Using VASP 6.6.1 with r2SCAN, we change the biaxial strain in the (10-10) plane for Cu7Ag (P-6m2) until its in-plane stress lies within 0.300 GPa of -2.191 GPa. Runs can be done only at -1.5, -0.75, +0.75 and +1.5 %.

We start at +1.5 % and obtain 2.501 GPa. The current result is too high. Because more stretching needs more tensile stress, the step goes to -0.75 %. It gives -1.435 GPa.

A straight line through the last two results points to roughly -1.18 %. We take -1.5 %, the nearest setting available, and get -3.143 GPa. No setting reaches the target -2.191 GPa within the tolerance. The target lies between the results for the neighbouring settings -1.5 % and -0.75 %, and the closer one is -0.75 % with -1.435 GPa. Linear interpolation puts the target at about -1.08 %.